## Finding the biaxial strain in the (001) plane at which VCr2As2I2 (C2/m) reaches a chosen volume per atom

Here I looked for the biaxial strain in the (001) plane that gives VCr2As2I2 (C2/m) a volume per atom of 22.368 Å³, allowing a deviation of 0.030 Å³. All runs used PBEsol in the unnamed plane-wave code. One thing to be aware of is that the setting cannot be varied freely. Runs are possible at -1, 0, +1 and +2 % and at no other values.

At +2 %, the starting point, the result is 22.746 Å³. The current result is too high, and stretching a crystal usually gives it more volume. Putting those two together, the next setting to try was 0 %. It gave 22.387 Å³. This one is on target. With 0 %, the value comes out at 22.387 Å³, after two runs in total.